## Screening of crystals with the Heusler structure for a target Young's modulus

Which of 10 crystals with the Heusler structure has a Young's modulus of 224 GPa, within 6 GPa, is determined by calculating the Young's modulus for one candidate at a time with MACE-MPA-0 in MACE. The volume per atom of each candidate is known from earlier calculations and is listed below.

| candidate | volume per atom (Å³) |
|---|---|
| LiNi2Sn | 13.5 |
| Li2MgPb | 20.2 |
| TmInAu2 | 21.0 |
| CsNa2Bi | 35.4 |
| FeCo2Si | 11.1 |
| ZrCu2Au | 15.8 |
| Lu2MgGa | 23.2 |
| Zn2RhRu | 13.9 |
| Zn2AgAu | 16.1 |
| Li2LuMg | 22.2 |

A trend is known from earlier results for crystals with the Heusler structure: a larger volume per atom mostly goes with a lower Young's modulus. It is applied here to guide the choice.

The first candidate is LiNi2Sn, with a calculated Young's modulus of 97 GPa. A smaller volume per atom is sought because the last value is too low. The candidate FeCo2Si (11.1 Å³) is taken and gives 223 GPa. The target of 224 GPa is met, so this is the crystal that was looked for.